Using Quantum ESPRESSO with PBEsol, we search for the pressure that brings the lattice parameter c of ZnGeO3 (R-3) to 13.67 Å within 0.01 Å. The accessible settings are restricted to 0, 1.5, 3 and 4.5 GPa.

The search begins at 0 GPa, with a result of 13.83 Å. 3 GPa is chosen next because the value is too high and pressure usually shortens the lattice parameters. This run gives 13.72 Å. A straight line through the last two runs reaches the target at about 4.4 GPa. The nearest available setting, 4.5 GPa, gives 13.67 Å. The search is complete after three runs, since this value matches the target within the tolerance.